A target band gap among crystals that contain magnesium

We look for a band gap of 1.550 eV, to within 0.200 eV, among 15 crystals that contain magnesium, calculating the candidates one by one with r2SCAN in VASP. Earlier calculations provide the mean nearest-neighbour distance of every candidate. We collect them in the following table.

| candidate | structure | mean nearest-neighbour distance (Å) |
|---|---|---|
| MgCdW2O8 | P2 | 1.8963 |
| MgGeSb2 | R3m | 2.6700 |
| MgAg | Cmcm | 2.8234 |
| MgZnO2 | I-42d | 1.9674 |
| Li2MgPb | P6_3/mmc | 2.8559 |
| Mg3HgSe2S2 | P3m1 | 2.5004 |
| Cs2Mg2SbP | P4mm | 3.0758 |
| CaMgH4 | P4/mmm | 2.1556 |
| LaMgGe | I4_1md | 2.8598 |
| MgO | P6_3mc | 1.9694 |
| MgZn4CdO6 | P2/m | 2.1364 |
| Y2MgAu2Sn | P3m1 | 2.8485 |
| Mg5CdO6 | P-6m2 | 2.0563 |
| Mg4ZrSnO8 | P2/m | 2.0303 |
| Mg3ZnSe2S2 | Cm | 2.4334 |

Within crystals that contain magnesium, earlier results show the mean nearest-neighbour distances and band gaps mostly moving in opposite directions, with a larger mean nearest-neighbour distance usually meaning a smaller band gap. This is what guides our choice.

For the first candidate, MgCdW2O8, the calculation gives 3.547 eV.

The value is too high. Mg3ZnSe2S2 has a larger mean nearest-neighbour distance, namely 2.4334 Å, so it comes next, giving 2.938 eV.

The result is above the target, so we pick a crystal with a larger mean nearest-neighbour distance. MgAg, at 2.8234 Å, gives 0.000 eV.

Drawing a straight line through the last two points, we expect the target at a mean nearest-neighbour distance of roughly 2.6176 Å. MgGeSb2, with 2.6700 Å, is nearest among those left. Its result is 0.000 eV.

Since this falls short, the next candidate should have a smaller mean nearest-neighbour distance. We take Mg3HgSe2S2, with 2.5004 Å, and get 1.540 eV.

With this result inside the tolerance, the search has found its crystal after five runs.